The pressure of Pb (Pm-3m) is to reach -0.9 GPa within 0.1 GPa. The volume per atom needed is found by calculations with BLYP in VASP. Calculations can be run at 37.419, 38.916, 40.413 and 41.909 Å³ and at no other settings.

At 37.419 Å³ the value is 0.0 GPa. The value so far is too high. Since a smaller volume means a higher pressure, the next setting is 40.413 Å³, which gives -1.7 GPa.

By a straight line through the last two runs, the target lies at about 39.0 Å³. Run at 38.916 Å³, the nearest available: -0.9 GPa. That matches -0.9 GPa within tolerance, and the search stops here, after three runs.